I search for the pressure that gives Ba2CdGeO5 (Pmm2) a lattice parameter c of 4.366 Å, within 0.010 Å. The runs use MACE-MPA-0 in MACE 0.3.16. The available runs cover 0, 3, 6 and 12 GPa, with nothing in between.

The first result, at 0 GPa, is 4.466 Å. The value so far is too high. Since pressure usually shortens the lattice parameters, I move to 3 GPa, which gives 4.361 Å. This meets the target 4.366 Å within the tolerance, so no further runs are needed.